# Finding the biaxial strain in its plane that gives TiSe2 (single layer) a chosen mean nearest-neighbour distance

This section follows a search for the biaxial strain in its plane at which the mean nearest-neighbour distance of TiSe2 (single layer) equals 2.5406 Å within 0.0020 Å, using PBEsol in Quantum ESPRESSO 7.5. The calculations can only be run at the following settings: -3, -1.5, 0, +1.5 and +3 %.

A first calculation at 0 % yields 2.5324 Å.

As stretching a crystal usually moves its atoms apart, and the present value is too low, the search moves towards +1.5 %. With this setting we obtain 2.5410 Å.

This agrees with the target within the tolerance, which concludes the search.

If we interpolate between the runs, the value 2.5406 Å itself is reached at roughly +1.43 %.